To find the strain along [100] under uniaxial stress at which the band gap of ZnBe3SeO3 (Pm) comes to 0.416 eV (within 0.009 eV), I did a series of PBEsol calculations with VASP. Runs are possible at -1.5, -0.75, 0, +0.75 and +1.5 % and at no setting in between.

First I tried 0 % and got 0.322 eV.

Since the value was too low and a single run gives no direction, I tried +1.5 % next and got 0.222 eV.

The last two runs, joined by a straight line, point to roughly −1.41 %. I used −1.5 %, the closest available, and it gave 0.412 eV.

With that, the target of 0.416 eV is met within the tolerance, and the search is done.